I want to find which of the 8 crystals that contain zinc reaches a minimum direct gap of 1.342 eV, within 0.030 eV. To answer this I calculate one candidate at a time with BLYP in SIESTA. The table below lists the formation energy of each candidate from earlier calculations.

```json
[
  {"candidate": "ZnIn4CdO8", "structure": "F-43m", "formation energy (eV/atom)": -1.53},
  {"candidate": "MgZn2O3", "structure": "P6_3mc", "formation energy (eV/atom)": -2.08},
  {"candidate": "ZnPbSeS", "structure": "R3m", "formation energy (eV/atom)": -0.71},
  {"candidate": "MgZn5O6", "structure": "Cm", "formation energy (eV/atom)": -1.83},
  {"candidate": "CaZn5O6", "structure": "Cm", "formation energy (eV/atom)": -1.84},
  {"candidate": "Mg2ZnO3", "structure": "Immm", "formation energy (eV/atom)": -2.59},
  {"candidate": "MgZnIn4O8", "structure": "F-43m", "formation energy (eV/atom)": -1.76},
  {"candidate": "Zn5CdO6", "structure": "Cm", "formation energy (eV/atom)": -1.51}
]
```

Earlier results for crystals that contain zinc show that those with a higher formation energy mostly have a smaller minimum direct gap. This relation guides the choice among the candidates.

The first calculation, for Zn5CdO6, gives a minimum direct gap of 0.638 eV.

That is too low, so the next candidate should have a lower formation energy. I chose MgZn2O3, whose formation energy is −2.08 eV/atom. It gives 1.538 eV.

From the last two runs, a straight line reaches the target at a formation energy of about −1.96 eV/atom. I took CaZn5O6 (−1.84 eV/atom), the nearest one left, and got 1.362 eV.

This crystal meets the criterion, so I stopped after three runs.